Finding a crystal with a chosen bulk modulus among crystals with the wurtzite structure

Here we search 12 crystals with the wurtzite structure for a bulk modulus of 60.61 GPa within 4.00 GPa. We run GFN1-xTB calculations in tblite, one candidate after the other.

From earlier calculations we already know the volume per atom of every candidate. These values are collected in the following table.

| candidate | volume per atom (Å³) |
|---|---|
| SiSn | 27.5 |
| BeTe | 21.4 |
| GeSn | 28.3 |
| SiGe | 23.2 |
| BAs | 13.1 |
| GeC | 12.4 |
| BP | 12.0 |
| CuCl | 20.9 |
| AlAs | 21.7 |
| CuI | 29.7 |
| BeSe | 17.0 |
| CuBr | 24.5 |

For crystals with the wurtzite structure, earlier results give a useful rule: the volume per atom and the bulk modulus mostly move in opposite directions, so a larger volume per atom points to a lower bulk modulus. We let this guide the search.

The first candidate is BP, and its bulk modulus comes out as 162.75 GPa. To bring the result down, we pick a crystal with a larger volume per atom, namely SiSn at 27.5 Å³. The calculation gives 63.52 GPa. This result agrees with 60.61 GPa within the tolerance, and the search ends with this crystal after two runs.